Finding the pressure at which Ag (fcc) reaches a target volume per atom

In this section I look for the pressure that brings the volume per atom of Ag (fcc) to 15.888 Å³, within 0.060 Å³, with calculations done in LAMMPS 22 Jul 2025 at the EAM level. Only the settings 0, 3, 6 and 9 GPa were available for the runs.

The first run, at 0 GPa, gives 17.105 Å³.
It is known that pressure lowers the volume per atom. As the current value was too high, this pointed towards 6 GPa, and that run returned 16.253 Å³.
From a linear estimate based on the last two runs, the target should be reached at about 8.6 GPa. Running at the nearest available setting, 9 GPa, gives 15.904 Å³.
Since this result lies within the tolerance, the search was complete after three runs.